To find at which share of Ga replaced by Al the mean nearest-neighbour distance of Ga5InN6 (R3) comes to 1.9179 Å, within 0.0020 Å, we ran calculations with PBEsol in VASP 6.6.1. The available settings are limited to 0, 40, 60, 80 and 100 %, and no runs are possible between or beyond them.

Starting at 80 %, the calculation gives 1.9144 Å. The result is too low. To see which way to move, a second run is made at 100 %, giving 1.9117 Å. The straight line through the last two points crosses the target at about 54 %. Running at 60 %, the closest available setting, gives 1.9189 Å. That is within the accepted range of the target, so the search finishes here.